Screening crystals of three elements for a target mean nearest-neighbour distance

To find a crystal among 8 crystals of three elements with a mean nearest-neighbour distance of 3.25 Å, within 0.02 Å, the candidates were calculated one by one with PBE+SOC, using SIESTA 5.4.2.

The mean atomic mass of each candidate was already known and is listed in the following table.

```
candidate         structure  mean atomic mass (u)
LiAgS                P4/nmm                  49.0
Ga2PN                  P3m1                  46.1
In3BrCl2              P-6m2                  82.5
CsCaF3     cubic perovskite                  46.0
K2HgO2               I4/mmm                  62.2
BaTiO3                 Amm2                  46.6
Ga2AsP                P-4m2                  61.3
NaBrF2                 R-3m                  35.2
```

The choice was guided by earlier results for crystals of three elements, in which a higher mean atomic mass mostly went with a larger mean nearest-neighbour distance.

Starting with CsCaF3, the mean nearest-neighbour distance was found to be 2.46 Å.

To bring the value up, the search moved to a higher mean atomic mass: In3BrCl2, with 82.5 u, gave 3.25 Å.

This was the crystal that had been sought, and the search ended there.